This search uses PBE in GPAW to find the biaxial strain in the (0001) plane at which MoTe3O12 (R-3) reaches a minimum direct gap of 1.776 eV within 0.005 eV. Only a fixed set of settings is available for the runs, namely -0.5, 0, +0.5 and +1 %.

To start, we try +0.5 %, which gives 1.747 eV.

The result lies below the target, but from a single run the right direction is unknown. A run at −0.5 % gives 1.778 eV.

That is close enough to the target of 1.776 eV, and no further runs were needed. In total the search took two runs.

For exactly 1.776 eV, interpolation between the runs points to roughly −0.435 %.